The aim here is to find the biaxial strain in the (110) plane at which ThSb2 (P4/nmm) has a volume per atom of 29.53 Å³, to within 0.05 Å³, using r2SCAN in the unnamed plane-wave code. Runs can be carried out at -0.75, 0, +0.75 and +1.5 % but not in between or beyond these settings.

Our first run is at 0 % and gives 29.84 Å³.

So far the value is too high. Since stretching a crystal usually gives it more volume, the next run moves to the side that this points to, with -0.75 %, and gives 29.50 Å³.

Since this lies within the tolerance, no further runs are needed.